Which of 11 crystals of three elements had a Debye temperature of 173 K, within 30 K? The Debye temperature was calculated for one candidate at a time with PBEsol in VASP 6.6.1.

Earlier calculations had already given the mean nearest-neighbour distance of each candidate, as listed below.

| candidate | structure | mean nearest-neighbour distance (Å) |
|---|---|---|
| Na4H3I | Pm-3m | 2.81 |
| Al4As3P | P-4m2 | 2.43 |
| ZnHg2Te3 | P3m1 | 2.73 |
| RbKS3 | Cmc2_1 | 2.53 |
| K2HgO2 | I4/mmm | 2.24 |
| B6PN5 | R3 | 1.61 |
| Mg6Sb3As | R-3m | 2.73 |
| Al4As3P | Pmm2 | 2.42 |
| InBAs2 | R3m | 2.22 |
| ScAl3O6 | R3 | 1.89 |
| Mg2PCl | R3m | 2.46 |

Earlier results for crystals of three elements showed that those with a larger mean nearest-neighbour distance mostly had a lower Debye temperature, and this guided the choice.

First came ScAl3O6, and its Debye temperature turned out to be 866 K.

With the result too high, the next pick was Mg2PCl, whose mean nearest-neighbour distance was larger at 2.46 Å. It gave 277 K.

A straight line through the last two results put the target at a mean nearest-neighbour distance of about 2.56 Å. Of the remaining candidates, RbKS3 came nearest, with 2.53 Å, and it gave 212 K.

The value was too high, pointing to a larger mean nearest-neighbour distance. The next candidate, ZnHg2Te3 with 2.73 Å, gave 156 K.

With that result, the search had found its crystal after four runs.